For TiRh (P4/mmm), the biaxial strain in the (001) plane giving a strain normal to the plane of 1.40 % within 0.30 % is located with r2SCAN-L calculations in VASP. Calculations can be carried out only at -2, -1, +1 and +2 %.

Starting at -2 %, the result is 2.19 %. It is known that a crystal that is stretched in a plane usually gets thinner across it. With the current value too high, -1 % was therefore chosen next, and 1.20 % was obtained. This is within the tolerance, and the search ends.